The aim here is to find the strain along [1-100] under uniaxial stress at which the volume per atom of Ge2Bi2Te5 (R3m) reaches 31.686 Å³, within 0.010 Å³. This is done with calculations using rev-vdW-DF2 in VASP. No settings other than -1.5, -1, -0.5 and 0 % can be used in the calculations.

Starting at 0 %, the calculated value is 31.821 Å³. The current result is too high. From physics it is known that stretching a crystal usually gives it more volume. Following this, the next run used −1 % and gave 31.680 Å³.

This is within the tolerance of the target, so the search ends here. If the runs are interpolated, the setting for exactly 31.686 Å³ comes out as about −0.957 %.